This entry identifies which of 11 crystals of space group P-6m2 has a density of 1.940 g/cm³, within 0.300 g/cm³. It calculates the density for one candidate at a time with PBE in VASP.

The following table lists the mean atomic mass of each candidate, which is already known.

| candidate | mean atomic mass (u) |
|---|---|
| AlCu2 | 51.36 |
| TiCl2F | 34.44 |
| Al2O3 | 20.39 |
| FePt5 | 171.87 |
| AlRu5 | 88.72 |
| ScAlTlAs3 | 83.51 |
| Zr2SbH | 76.30 |
| HfGa2As2 | 93.56 |
| B2N | 11.88 |
| Sc2NF3 | 26.82 |
| Sn2TeS | 99.27 |

The search relies on a trend from earlier results for crystals of space group P-6m2: where the mean atomic mass is higher, the density is mostly higher as well.

1. The first candidate is TiCl2F. Its density is 2.803 g/cm³.
2. The value is too high, so Sc2NF3, with a lower mean atomic mass of 26.82 u, comes next and gives 4.108 g/cm³.
3. Against the rule of thumb, Sc2NF3 lands further from the target. The mean atomic mass is not all that counts. Since the value lies above the target, the search picks B2N, whose mean atomic mass of 11.88 u is lower. It gives 1.903 g/cm³.

The search ends here, after three runs, with this crystal as the answer.